We want the density of ZnHgSnS4 (I-4) to be 5.30 g/cm³, within 0.06 g/cm³. The question is which share of S replaced by Se gives this. Calculations with PBEsol in GPAW answer it. Calculations are available only at 0, 25, 50, 75 and 100 %.

At 50 %, the first calculation gives 5.70 g/cm³. We are too high, but one run cannot show the way. The next run is at 0 %. It gives 5.12 g/cm³. The last two runs define a straight line. On it, the target lies at roughly 16 %. The closest setting we can use is 25 %, which gives 5.42 g/cm³. The settings 0 % and 25 % are neighbours. The target 5.30 g/cm³ lies between their results, but neither result is within the tolerance. The closest is 25 %, with 5.42 g/cm³. A straight line between the two results reaches the target at about 15 %.